For Ba2In2O5 (Ima2), which share of Ba replaced by Sr brings the lattice parameter a to 16.63 Å, within 0.04 Å? Each trial is a SevenNet-0 calculation in SevenNet. The available settings are 0, 25, 50, 75 and 100 %. There are no runs at any other setting.

The first run is at 50 % and gives 16.42 Å.

100 % next, since the result is too low and a single run shows no direction. It gives 15.96 Å.

Draw a straight line through the last two points: it hits the target near 27 %. We take 25 %, the closest setting, and get 16.63 Å.

That is close enough to 16.63 Å, within the tolerance, so the search ends after three runs.